**Which biaxial strain in the (0001) plane yields the wanted mean nearest-neighbour distance in ZnCdSe2 (P6_3mc)**

The goal is the biaxial strain in the (0001) plane at which ZnCdSe2 (P6_3mc) has a mean nearest-neighbour distance of 2.517 Å, to within 0.002 Å. Each run uses PBEsol in VASP 6.6.1. Calculations can be done for -3, -1.5, 0, +1.5 and +3 % and for no other setting.

A first calculation at 0 % gives 2.493 Å. The result is too low, and stretching a crystal usually moves its atoms apart. So +1.5 % is the next setting. It yields 2.505 Å.

A linear estimate from the last two points gives about +3.0 %. We run the closest available setting, +3 %, and get 2.516 Å. The target is 2.517 Å, and this result lies within the tolerance. We stop here.

The following table gathers the runs above in the order made.

```
strain (%)  mean nearest-neighbour distance (Å)
0                                         2.493
1.5                                       2.505
3                                         2.516
```